At which strain along [001] under uniaxial stress does the mean nearest-neighbour distance of BaLiGaP2 (I-4m2) reach 2.6312 Å, within 0.0006 Å? We answer this with PBEsol calculations in VASP. We can only run the calculations at -2, -1, 0, +1 and +2 %.

We start at +2 % and get 2.6403 Å. The current value is too high. From physics, stretching a crystal usually moves its atoms apart. That points us to +1 %, and the run gives 2.6371 Å. A linear estimate based on the last two runs gives −0.8 %. Next is −1 %, the closest available setting, with a result of 2.6314 Å. The value lies within the tolerance of the target, so no further runs are needed.